We look for a crystal among 11 crystals of three elements with a maximum zone-centre phonon frequency without LO shift of 233.06 cm⁻¹. A result within 10.00 cm⁻¹ counts. Each candidate is calculated on its own with SevenNet-0 in SevenNet.

For each candidate, the volume per atom is already known from earlier calculations. The table shows these values.

| candidate | structure | volume per atom (Å³) |
|---|---|---|
| Fe2CoPd | P4/mmm | 12.747 |
| GaInSb2 | P3m1 | 33.286 |
| Ti2MnOs | Heusler | 14.138 |
| NiCu2Pt | C2/m | 12.715 |
| Al4Ni3Ru | P4/mmm | 12.464 |
| YTaPt2 | Amm2 | 19.291 |
| Hg2BiI | P3m1 | 35.658 |
| ZnCu5O6 | P-3m1 | 9.666 |
| Zn2PbO4 | Cmmm | 13.169 |
| Ga2FePt | P4/mmm | 13.786 |
| Mn3Ni2Pt3 | P4mm | 13.517 |

The choice was guided by earlier results for crystals of three elements. In that group, those with a larger volume per atom mostly have a lower maximum zone-centre phonon frequency without LO shift. We start with ZnCu5O6. The result is 427.45 cm⁻¹. Since the result is too high, we look for a larger volume per atom. YTaPt2 has 19.291 Å³. Its result is 169.34 cm⁻¹. The last two results give a linear estimate of about 16.915 Å³ for the volume per atom. Among those left, Ti2MnOs is nearest, at 14.138 Å³. It gives 238.12 cm⁻¹. It meets the target within the tolerance. The search needed three runs to find this crystal.